Finding the strain along [010] under uniaxial stress that gives BiSBr (Pnma) a target minimum direct gap

This search asks at which strain along [010] under uniaxial stress the minimum direct gap of BiSBr (Pnma) reaches 1.90 eV, within 0.01 eV. PBE+D3(BJ) calculations in VASP answer it. For this question, the data set offers runs at 0, +1.2, +2.4 and +3.6 % and nowhere else.

A first run at 0 % returns 1.98 eV. A value that is too high at the outermost setting leaves only one direction open. The search therefore tries +1.2 % next and obtains 1.95 eV. Drawing a straight line through the last two results, we expect the target at about +3.2 %. The run at +3.6 %, the nearest option, yields 1.90 eV. The target, 1.90 eV, is reached within the tolerance, and the search stops.